## Which of the crystals of three elements has the wanted volume per atom

Which of 12 crystals of three elements has a volume per atom of 18.4 Å³, within 0.7 Å³? To find out, I calculated the volume per atom for one candidate at a time. I used PBE in VASP 6.6.1. The table below shows the known mean atomic mass of each candidate.

```
candidate          mean atomic mass (u)
PrYSe3 (R3m)                      93.35
Mg2BeS3 (Cmc2_1)                  25.63
BSi2N (P-3m1)                     20.25
IrSi2Ge2 (P4bm)                   78.73
SmTa3Cl2 (R-3m)                  127.35
CsPbP2 (P4/mmm)                  100.51
GeSnP6 (P4/mmm)                   47.15
Ti3AlB3 (P-3m1)                   29.00
TaPTe (P4/mmm)                   113.17
MgCd3Se3 (P4/mmm)                 85.49
InGe2O2 (P4/mmm)                  58.42
Rb2ZrH4 (P6/mmm)                  38.03
```

We use a trend to guide the search. For crystals of three elements, earlier results link a higher mean atomic mass to a larger volume per atom in most cases.

The first crystal to be calculated is SmTa3Cl2. It gives 24.4 Å³. The last result is above the target. So I looked for a lower mean atomic mass. PrYSe3 has a mean atomic mass of 93.35 u and gives 35.4 Å³. The rule of thumb did not work for PrYSe3. Its result moved away from the target. Clearly, the mean atomic mass is not the only factor. The search goes on. Since the value is too high, the search moves to a lower mean atomic mass. The next candidate is BSi2N, with 20.25 u. It gives 14.3 Å³. From the last two results, a straight line points to a mean atomic mass near 34.45 u. Among those left, Rb2ZrH4 has the closest value, 38.03 u. The calculation gives 18.2 Å³. Rb2ZrH4 gives 18.2 Å³, which is close enough to 18.4 Å³. The whole search used four runs.